### Screening crystals of space group R-3 for a target band gap

Among 13 crystals of space group R-3, we look for one with a band gap of 4.679 eV within 0.080 eV, calculating candidates one at a time with mBJ in VASP 6.6.1. All crystal structures were relaxed beforehand with PBEsol. Each candidate's mean atomic mass, already known, is listed in the table.

\begin{tabular}{lr}
\hline
candidate & mean atomic mass (u) \\
\hline
ScInBi2O6 & 67.37 \\
LiBiO3 & 52.78 \\
Ga3InO6 & 42.00 \\
ScAlBi2O6 & 58.59 \\
TaHO3 & 45.99 \\
Na2WSnO6 & 44.45 \\
ScGaBi2O6 & 62.86 \\
CdTiO3 & 41.65 \\
Sc3InO6 & 34.57 \\
AlGa3O6 & 33.21 \\
MgSnO3 & 38.20 \\
ZnCdC2O6 & 29.78 \\
Al3InO6 & 29.18 \\
\hline
\end{tabular}

For crystals of space group R-3, earlier results indicate that the band gap is mostly smaller where the mean atomic mass is higher. This guides the choice.

First, ZnCdC2O6 is calculated, giving 5.840 eV.

Since the result is too high, we turn to a higher mean atomic mass and take Na2WSnO6 (44.45 u). It gives 3.730 eV.

A straight line through the last two points gives a mean atomic mass of about 37.85 u. We take MgSnO3, whose mean atomic mass of 38.20 u is nearest among those left, and obtain 4.436 eV.

A straight line through the last two results puts the target at a mean atomic mass of about 36.05 u. Of those left, Sc3InO6 (34.57 u) comes nearest and gives 5.618 eV.

The search ended with no match. The guiding rule and the results so far place the mean atomic mass of the wanted crystal between 34.57 u and 38.20 u. No untried candidate lies in this interval. Closest result: MgSnO3, with 4.436 eV.